**Volume per atom of AlInAsP (R3m) as a function of biaxial strain in the (11-20) plane**

The task is to locate the biaxial strain in the (11-20) plane for which the volume per atom of AlInAsP (R3m) equals 25.2 Å³, with a tolerance of 0.1 Å³. All runs use PBE in VASP 6.6.1. Runs can be carried out at -0.8, 0, +0.8 and +1.6 %, and at no other settings.

The search begins at −0.8 %, where the result is 24.7 Å³.

As the result is too low and stretching a crystal usually gives it more volume, the search moves to +0.8 %. That run gives 25.2 Å³. This lies within the tolerance, and the search ends.